# Finding the pressure for a target maximum atomic spin moment in CoAuAs (P-62m)

We look for the pressure at which CoAuAs (P-62m) has a maximum atomic spin moment of 0.783 μB. A deviation of up to 0.005 μB is accepted. The calculations use PBEsol in GPAW. Calculations are available only at 0, 2.5, 5 and 7.5 GPa.

The search starts at 0 GPa. The result is 0.889 μB. With the starting setting at the edge of what is available and its result above the target, the search can only proceed in one direction. It moves to 2.5 GPa, where the calculation returns 0.856 μB. The last two runs define a straight line. That line meets the target at about 8.0 GPa. The next run is at the nearest available setting, 7.5 GPa, and gives 0.782 μB. This is within the tolerance of the target. The search stops here.